A crystal with a set minimum direct gap, sought among crystals with the zinc-blende structure

Among 9 crystals with the zinc-blende structure, one with a minimum direct gap of 1.901 eV, within 0.100 eV, is to be found. Candidates are calculated one at a time with WC in ABINIT 10.8.3. Earlier calculations give the following values of mean nearest-neighbour distance for the candidates.

```
candidate	mean nearest-neighbour distance (Å)
ZnS	2.32
SiC	1.89
SiGe	2.40
BeSe	2.22
SnC	2.18
ZnTe	2.63
AlAs	2.46
AlP	2.37
SiSn	2.60
```

Among crystals with the zinc-blende structure, a larger mean nearest-neighbour distance has mostly gone with a smaller minimum direct gap in earlier results. The choice is guided by this.

The search starts with ZnTe, for which a minimum direct gap of 1.216 eV is obtained. Below target, so the next candidate has a smaller mean nearest-neighbour distance: AlAs at 2.46 Å, giving 1.858 eV. The crystal sought has been found.